### Search of crystals that contain aluminium for a target formation energy

Which of 10 crystals that contain aluminium has a formation energy of −2.1307 eV/atom within 0.1000 eV/atom? Candidates are calculated one at a time with SevenNet-0 in SevenNet 0.13.0. Volume per atom for each candidate, from earlier calculations:

```
candidate  structure  volume per atom (Å³)
YAlO3         I4/mcm                 10.34
Al6AsP5           R3                 21.26
ScAlN2        P4/nmm                 10.12
AlGaIn2S6      P-6m2                 21.56
LaScAl2O6     P4/mmm                 10.42
MgAl2O4       spinel                  9.74
AlBiO3          Imma                 11.04
AlCu3       P6_3/mmc                 12.43
LiAlO2          P3m1                 10.41
AlBiO3           R-3                 15.24
```

For crystals that contain aluminium, earlier results show that those with a larger volume per atom mostly have a higher formation energy. The next candidate is chosen on this basis.

1. Al6AsP5 is calculated first. Its formation energy is −0.6209 eV/atom.
2. The last value is too high. Moving to a smaller volume per atom, the next candidate is AlBiO3 (R-3), with 15.24 Å³. It gives −2.0903 eV/atom.

This crystal satisfies the requirement, so no further candidates are checked. Total: two runs.